Using MACE with MACE-MPA-0, we search for the strain along [001] under uniaxial stress at which the mean nearest-neighbour distance of Zn3Ni3Sn2 (Pmm2) equals 2.5629 Å, allowing 0.0004 Å. Runs can be performed at -2, -1, 0, +1 and +2 %, but not at any intermediate setting.

The first calculation, at 0 %, yields 2.5622 Å. Given that stretching a crystal usually moves its atoms apart, we step from a result that is too low to +2 %. There we find 2.5654 Å.

We narrow the range between 0 % and +2 % with a run at +1 %, which gives 2.5641 Å. No available setting meets the tolerance. The neighbours 0 % and +1 % bracket the target of 2.5629 Å, and 0 % comes closest at 2.5622 Å. Linear interpolation puts the target near +0.4 %.